Share of Zn replaced by Mg needed to reach a target mean nearest-neighbour distance in Zn6TeSe3S2 (Pm)

We look for the share of Zn replaced by Mg at which the mean nearest-neighbour distance of Zn6TeSe3S2 (Pm) equals 2.54 Å, allowing a tolerance of 0.01 Å. The answer comes from calculations with MACE-MPA-0 in MACE 0.3.16. For this question, results exist at 0, 16.7, 50, 83.3 and 100 % only.

The first run, at 0 %, gives 2.43 Å. Run one used an extreme setting and fell short of the target. With only one direction left to try, 16.7 % came next and gave 2.44 Å. The last step went the right way but not far enough, so the next run goes further, to 50 %. It gives 2.48 Å. A linear estimate from the last two results puts the target near 100 %. We run the closest available setting, 100 %, and obtain 2.55 Å. This meets the target within the tolerance, and the search stops after four runs.

All runs discussed so far are collected in the following table, in the order they were made.

\begin{tabular}{lr}
\hline
share replaced (\%) & mean nearest-neighbour distance (Å) \\
\hline
0 & 2.43 \\
16.7 & 2.44 \\
50 & 2.48 \\
100 & 2.55 \\
\hline
\end{tabular}